# A target minimum optical phonon frequency among crystals with the antifluorite structure

Here are 12 crystals with the antifluorite structure. We want one whose minimum optical phonon frequency comes to 231 cm⁻¹, within 5 cm⁻¹. Candidates are calculated one after another with PET-OMat-S in UPET 0.3.1.

Before any calculation, the mean atomic mass of every candidate is at hand:

| candidate | mean atomic mass (u) |
|---|---|
| Mg2Pb | 85.27 |
| Mg2Sn | 55.77 |
| Ti2Co | 51.56 |
| Na2S | 26.01 |
| Ru2P | 77.70 |
| Mg2Si | 25.56 |
| V2Ni | 53.53 |
| Mg2C | 20.21 |
| Zn2Pt | 108.61 |
| Co2P | 49.61 |
| Pt2P | 140.38 |
| Mg2Ge | 40.41 |

The choice of candidates draws on a trend seen in crystals with the antifluorite structure. There, a higher mean atomic mass mostly goes with a lower minimum optical phonon frequency.

We start with Co2P. The calculation gives 292 cm⁻¹.

The result is too high. The next pick is Mg2Pb, with a higher mean atomic mass of 85.27 u. It returns 160 cm⁻¹.

A linear estimate from the last two results points to a mean atomic mass near 66.09 u. The closest remaining candidate is Mg2Sn, with 55.77 u. Its result is 174 cm⁻¹.

That is too low, so the next candidate should have a lower mean atomic mass. The choice is Ti2Co, whose mean atomic mass is 51.56 u. It gives 233 cm⁻¹.

That makes this crystal the answer. It took four runs to find it.